Which of 8 crystals of space group P4/mmm that contain cobalt has a density of states near the Fermi level of 0.50 states/eV per atom, within 0.03 states/eV per atom? The density of states near the Fermi level was calculated for one candidate at a time with revPBE in GPAW. The geometries were taken from an earlier relaxation performed with PBEsol. The following table gives the previously known mean atomic mass for every candidate.

| candidate | mean atomic mass (u) |
|---|---|
| CoNiW2 | 121 |
| FeCo3 | 58 |
| CoPt | 127 |
| MnCo6Pt | 75 |
| Fe2CoNi | 57 |
| CoNiSi4 | 38 |
| FeCo6Pt | 76 |
| AlGaCo2 | 54 |

In earlier results for crystals of space group P4/mmm that contain cobalt, crystals with a higher mean atomic mass have mostly shown a higher density of states near the Fermi level. This observation is used to choose among the candidates.

The first candidate is CoNiW2, whose density of states near the Fermi level comes out as 1.16 states/eV per atom. To lower the result, a candidate with a lower mean atomic mass is needed. MnCo6Pt, at 75 u, gives 1.48 states/eV per atom. Contrary to the rule of thumb, the result for MnCo6Pt moved away from the target, so the mean atomic mass is evidently not the only factor. The search continues. The next candidate is CoNiSi4, selected for its lower mean atomic mass of 38 u, since the previous value was too high. Its result is 0.18 states/eV per atom. The last two results define a straight line. It reaches the target at a mean atomic mass of about 47 u. Among those left, AlGaCo2 is closest, at 54 u, and gives 0.50 states/eV per atom. This crystal meets the target within the tolerance and is the one sought.